**Si (diamond): solving for the biaxial strain in the (111) plane that yields a given in-plane stress**

The question here is at which biaxial strain in the (111) plane the in-plane stress of Si (diamond) reaches 3.70 GPa, within 0.40 GPa. We answer it with PBE calculations in CP2K. You can choose from -2, -1, +1 and +2 %. Other settings cannot be run.

To begin, we calculate at −1 %. The result is −2.22 GPa. We know that more stretching needs more tensile stress. With the current value too low, the workflow steps to +1 % and obtains 2.06 GPa. The last two results, joined by a straight line, point to about +1.8 %. Running at the nearest available setting, +2 %, gives 3.98 GPa. Since the value is within the tolerance, the workflow stops at this point.